**Mean nearest-neighbour distance of TiNbPb2O6 (P4/mmm) as a function of pressure**

We want the pressure at which TiNbPb2O6 (P4/mmm) has a mean nearest-neighbour distance of 2.112 Å, with a tolerance of 0.002 Å. Each run is a PBEsol calculation in VASP. For this question, the set of allowed settings is fixed: 0, 2.5, 5 and 10 GPa.

We start at 0 GPa. The result is 2.131 Å.

The next run uses 5 GPa and gives 2.113 Å. This choice follows from two facts: the value so far is too high, and pressure usually brings the atoms closer together. The value is close enough to the target of 2.112 Å, so no further run is needed.